Which biaxial strain in the (0001) plane gives CdNiO2 (R-3m) a density of 7.506 g/cm³, within 0.010 g/cm³? Runs with PBE in VASP settle it. The search is limited to -1.2, 0, +1.2 and +2.4 %, as runs at other settings are not possible.

A run at 0 % yields 7.421 g/cm³. The value so far is too low. Since stretching a crystal usually lowers its density, the next setting is -1.2 %. It gives 7.502 g/cm³. The result lies within the tolerance, so no further run is needed.